### Tuning the lattice parameter a of SrMgH4 (Cmc2_1) through the pressure

Calculations with SevenNet-l3i5 in SevenNet locate the pressure at which the lattice parameter a of SrMgH4 (Cmc2_1) comes to 3.88 Å, accepting a deviation of 0.01 Å. We compute this quantity only at 0, 2, 4 and 6 GPa.

Starting at 2 GPa, we obtain a value of 3.93 Å.

So far the value is too high. The known trend that pressure usually shortens the lattice parameters points toward 4 GPa, and the run there produces 3.90 Å.

A linear estimate from the last two runs puts the target near 5.3 GPa, so we run at 6 GPa, the closest available setting, and obtain 3.88 Å.

This run satisfies the tolerance and completes the search.